Surface energy among films with (11-20) faces

We look among 11 films with (11-20) faces for one with a surface energy of 0.389 J/m², within 0.070 J/m². Each candidate is calculated separately with PBEsol in GPAW 26.7.0. Before starting, it helps to collect what earlier calculations tell us about the mean nearest-neighbour distance of each candidate:

```
candidate        crystal structure   film  mean nearest-neighbour distance (Å)
AlCoRh(11-20)                 P3m1  5.4 Å                                2.422
VAl(11-20)                 WC type  6.8 Å                                2.530
Ga13C2(11-20)                 R-3m  7.6 Å                                2.188
HgSnN2(11-20)                 P3m1  5.3 Å                                2.044
InAuTe2(11-20)                P3m1  4.5 Å                                2.670
AlInAs2(11-20)                 R3m  6.2 Å                                2.494
LaAl2Ge2(11-20)              P-3m1  6.4 Å                                2.640
ZnCuS2(11-20)                 P3m1  7.3 Å                                2.215
TaNbC(11-20)                  P3m1  4.7 Å                                2.091
YCuTe2(11-20)                 P3m1  6.4 Å                                2.646
LiSn2As2(11-20)               R-3m  6.0 Å                                2.651
```

Earlier results for films with (11-20) faces show that those with a larger mean nearest-neighbour distance mostly have a lower surface energy. We use this to decide which candidate to try next. Starting with LaAl2Ge2(11-20), we find a surface energy of 0.978 J/m². The value exceeds the target, so InAuTe2(11-20), with a larger mean nearest-neighbour distance of 2.670 Å, comes next and gives 0.173 J/m². With the value too low, the next choice is YCuTe2(11-20), which has a smaller mean nearest-neighbour distance of 2.646 Å and gives 0.603 J/m². The value exceeds the target. Next is LiSn2As2(11-20), with a larger mean nearest-neighbour distance, namely 2.651 Å. The calculation gives 0.586 J/m². So the search finds nothing. Taken together, the results and the search rule say the mean nearest-neighbour distance of the wanted crystal should lie between 2.651 Å and 2.670 Å. When we check the candidates still left, none lies in that range. For the record, the best result was 0.586 J/m², for LiSn2As2(11-20).